# Si4GeSn3 (P2): the biaxial strain in the (001) plane that gives the wanted density

For Si4GeSn3 (P2), the biaxial strain in the (001) plane giving a density of 4.404 g/cm³ (within 0.005 g/cm³) is determined by a series of MACE-MPA-0 runs in MACE. Calculations are available for -3, -2, -1 and 0 % only.

The search is started at 0 %, which gives 4.337 g/cm³. It is known that stretching a crystal usually lowers its density. As the current value is too low, -2 % is run next and gives 4.403 g/cm³. This is within the tolerance, and the search is ended.